Finding the pressure that gives Sn (I4_1/amd) a specified change in volume per atom

This problem asks for the pressure that brings the change in volume per atom of Sn (I4_1/amd) to -11.5 %, within 0.4 %. Each run is a PET-MAD-S 1.6 calculation in UPET 0.3.1. Only the settings 2, 4, 6 and 8 GPa are available for the runs.

The first run, at 2 GPa, gives -3.8 %. The first run, at the extreme setting, gave a value that was too high, which leaves only one direction open. The run at 6 GPa comes next and yields -9.3 %. A linear estimate from the last two results places the target at about 7.6 GPa. The closest setting available, 8 GPa, gives -11.4 %. This is within the tolerance, and the search ends here.